Here we search for the pressure that gives BaGa2As2 (P2_1/c) a lattice parameter a of 7.2478 Å, within 0.0100 Å. Each run is a calculation with PBEsol in GPAW. One practical point before we go on: calculations can be done only at 0, 1.5, 3 and 4.5 GPa.

At 0 GPa, the first calculation gives 7.4494 Å. Our result is too high, so we need to move the setting. We know that pressure usually shortens the lattice parameters. That points us to 3 GPa, which gives 7.2736 Å. The value moved towards the target but did not reach it, so we continue to 4.5 GPa and get 7.2162 Å. Neither 3 GPa nor 4.5 GPa gets within the tolerance, even though the target of 7.2478 Å lies between their results and no setting lies between them. We take 3 GPa as the closest, with 7.2736 Å. For a rough idea, a straight line between the two results meets the target at about 3.7 GPa.